This search aims to find the biaxial strain in the (001) plane at which Mn6GaInN2 (P4/mmm) attains a mean nearest-neighbour distance of 2.04 Å, to within 0.01 Å, using PBEsol calculations in VASP. Only the settings -4.5, -3, -1.5 and 0 % were available for the calculations, and any answer must be drawn from them.

At -1.5 %, the initial run gives 2.02 Å. The value so far was too low. Because stretching a crystal usually moves its atoms apart, the next run used 0 %, which gave 2.04 Å. That is close enough to the target of 2.04 Å, and the search is complete after two runs.